Our question: at what share of Lu replaced by Ti does the density of states near the Fermi level of LuN (rock salt) reach 0.051 states/eV per atom, within 0.020 states/eV per atom? We answer it with PBEsol calculations in ABINIT. Our choice is limited to 0, 50, 75 and 100 %. Any other setting is outside what we can compute.

Run one, at 75 %, gives 0.376 states/eV per atom.

That is too high. One run does not tell us which way to go. So we make a second run, at 0 %. It gives 0.051 states/eV per atom. That meets the tolerance. No further runs are needed.